Crystals that contain lanthanum with a target effective electron mass: a computational search

We search 12 crystals that contain lanthanum for an effective electron mass of 0.59 mₑ, allowing a tolerance of 0.04 mₑ. Each candidate is treated individually with VASP at the HSE06 level.

Previously calculated values of the minimum direct gap are available for all candidates and are reported in the table that follows.

| candidate | structure | minimum direct gap (eV) |
|---|---|---|
| LaCuO2 | P6_3/mmc | 4.020 |
| LaAlO3 | R-3c | 5.544 |
| La2MgSiO6 | R-3 | 5.782 |
| La2ScAlO6 | C2/m | 5.585 |
| La2O3 | P-3m1 | 5.433 |
| LaCuO2 | R-3m | 4.007 |
| La2MgGeO6 | R-3 | 6.269 |
| LaBiTeO2 | I4mm | 1.830 |
| LaAuO2 | Pnnm | 3.381 |
| LaGaO3 | cubic perovskite | 5.016 |
| LaAlO3 | cubic perovskite | 5.054 |
| La2MgHfO6 | R-3 | 6.453 |

Within crystals that contain lanthanum, a larger minimum direct gap has mostly been found together with a larger effective electron mass in previous results, and this observation informs which candidate is examined next. The first candidate is LaAlO3 (cubic perovskite), with a calculated effective electron mass of 0.45 mₑ. This result is too low, so a crystal with a larger minimum direct gap is chosen next: LaAlO3 (R-3c), with a minimum direct gap of 5.544 eV. It gives 0.61 mₑ. Accordingly, this is the crystal in question, and the search ends here.